Finding the biaxial strain in the (0001) plane at which Zn2SeS (P3m1) reaches a target density

At which biaxial strain in the (0001) plane does the density of Zn2SeS (P3m1) come to 4.677 g/cm³, within 0.007 g/cm³? This is determined with PBEsol in SIESTA 5.4.2. Calculations are available only at -0.8, 0, +0.8 and +1.6 %.

We start at 0 %, which gives 4.720 g/cm³. Because stretching a crystal usually lowers its density, a value that is too high calls for +0.8 %. This gives 4.672 g/cm³. The target of 4.677 g/cm³ is thus met within tolerance, after two runs.